## Finding the right pressure for the band gap of Mg2SiO4 (I4/mmm)

The band gap of Mg2SiO4 (I4/mmm) should come to 5.896 eV, within 0.030 eV. The question is which pressure achieves this, and G0W0@PBE calculations in VASP settle it. The atomic positions and cells come from an earlier relaxation with PBE. Runs were possible at a fixed set of values, namely 0, 2.5, 5 and 10 GPa.

The first run, at 10 GPa, gives 6.288 eV. Starting at one end of the range gave a value above the target. The search can now only go in one direction. It continues with 5 GPa. The result there is 6.046 eV. A linear estimate from the last two runs puts the target near 1.9 GPa. We run at 2.5 GPa, the nearest setting. The result is 5.912 eV. This result is close enough to the target of 5.896 eV. The search is over after three runs.